### Selecting from crystals that contain arsenic by minimum optical phonon frequency

The search covers 16 crystals that contain arsenic and seeks a minimum optical phonon frequency of 29 cm⁻¹, within 4 cm⁻¹, using PBEsol in VASP for one candidate after another.

Earlier calculations give the volume per atom of each candidate, as the following table lists.

| candidate | structure | volume per atom (Å³) |
|---|---|---|
| Al3AsP2 | I-4m2 | 21.2 |
| Al2GaSbAs2 | P3m1 | 24.9 |
| Ca4As2O | I4/mmm | 22.2 |
| AlIn2As2N | Imm2 | 21.0 |
| BaPd2As2 | P4/mmm | 21.0 |
| Li2As2C | I4/mmm | 26.3 |
| MgHgSn2As4 | I-4 | 27.9 |
| Al3SbAsP | Cm | 24.0 |
| Cd2AsCl | R3m | 28.8 |
| Al2GaAs3 | Cc | 22.9 |
| MgAuAs | P6_3mc | 19.1 |
| BaHg2As2 | I4/mmm | 25.6 |
| YPtAs | half-Heusler | 21.2 |
| In2BSbAs2 | I-4m2 | 24.5 |
| Al5SbAs4 | I-4m2 | 24.1 |
| AlB2AsP2 | I-4m2 | 15.0 |

In earlier results for crystals that contain arsenic, the minimum optical phonon frequency is mostly lower when the volume per atom is larger. The candidates are chosen with this in mind.

Starting with Al2GaSbAs2, the search obtains 46 cm⁻¹. The value is too high, so Li2As2C, with a larger volume per atom of 26.3 Å³, comes next and gives 40 cm⁻¹. The result exceeds the target. The search moves to a larger volume per atom and takes MgHgSn2As4 (27.9 Å³), which gives 34 cm⁻¹. Since the value lies above the target, the search picks Cd2AsCl, whose volume per atom of 28.8 Å³ is larger. It gives 29 cm⁻¹. With this match, the search concludes after four runs.